The question for this part of the work was at what share of Cu replaced by Ag the volume per atom of CuScO2 (R-3m) comes to 12.879 Å³, within 0.050 Å³. We answered it with PBEsol calculations in Quantum ESPRESSO. Only the settings 0, 25, 50, 75 and 100 % were available for runs, and no values between them have been computed.

We began at 100 % and obtained 13.538 Å³.

Since the first result was too high and had come from a setting at the edge of the range, every remaining candidate lay on a single side of it. The search moved to 75 %, and this run gave 13.292 Å³.

From a linear estimate based on the last two runs we expected the target at about 33 %, so we ran at 25 %, the closest setting available, and obtained 12.780 Å³.

Since the results at 25 % and 75 % bracket the target, the next run was placed at 50 %, in between, and gave 13.040 Å³.

The settings 25 % and 50 % are neighbours, and the target of 12.879 Å³ lies between their results, yet both miss it by more than the tolerance allows. The closest result came from 25 %, at 12.780 Å³, and a linear interpolation suggests the target would be reached at about 35 %.